Suppose we need Ge2SeS (Pmn2_1) with an effective hole mass of 0.276 mₑ, within 0.007 mₑ. Which biaxial strain in the (010) plane achieves this? Calculations with rev-vdW-DF2 in VASP 6.6.1 will tell. Calculations are available only at the following settings: -1.6, -0.8, 0, +0.8 and +1.6 %.

To start, we try 0 %, which gives 0.317 mₑ. Because the result is too high and one run gives no direction, we add a run at +1.6 %, which yields 0.396 mₑ. A straight line through the last two runs reaches the target at about -0.83 %. The nearest available setting is -0.8 %, which gives 0.272 mₑ. This is within the tolerance, so the search ends.